### How the biaxial strain in the (001) plane sets the density of C (diamond)

Our target is a density of 3.749 g/cm³ for C (diamond), within 0.008 g/cm³, and the setting to vary is the biaxial strain in the (001) plane. Each run is a GFN1-xTB calculation in tblite. The calculations can only be run at a fixed set of settings, however: -3, -2, -1 and 0 %.

The first run, at -2 %, gives 3.694 g/cm³. Because stretching a crystal usually lowers its density, a value that is too low points towards -3 %. Running that setting yields 3.752 g/cm³. This falls within the tolerance of the target, and the search ends after two runs.